Among 8 crystals of three elements, we look for an effective electron mass of 0.21 mₑ, allowing a tolerance of 0.01 mₑ. The effective electron mass is computed with PW91 in FLEUR, one candidate at a time. Relaxation of the crystal structures had been carried out earlier, with LDA. The table below lists the band gap of the candidates, as obtained in earlier calculations.

| candidate | band gap (eV) |
|---|---|
| LiGaO2 (P4/mmm) | 1.5 |
| KMgSb (P4/nmm) | 1.4 |
| AlAgO2 (R-3m) | 1.1 |
| LiAlO2 (R-3m) | 6.8 |
| NaAlO2 (R-3m) | 5.4 |
| TiPbO4 (Cmmm) | 0.9 |
| La2I3Br3 (Amm2) | 1.8 |
| Al3AsP2 (P3m1) | 1.3 |

Earlier results for crystals of three elements show that those with a larger band gap mostly have a larger effective electron mass. This tendency guides the choice among the candidates. The first candidate is LiAlO2, with an effective electron mass of 0.54 mₑ. Because this is too high, the search moves to NaAlO2, a crystal with a smaller band gap of 5.4 eV. Its result is 0.41 mₑ. The result lies above the target. Moving to a smaller band gap, we calculate LiGaO2 (band gap 1.5 eV) and find 0.21 mₑ. No further crystals need to be examined, since this one meets the target within the tolerance.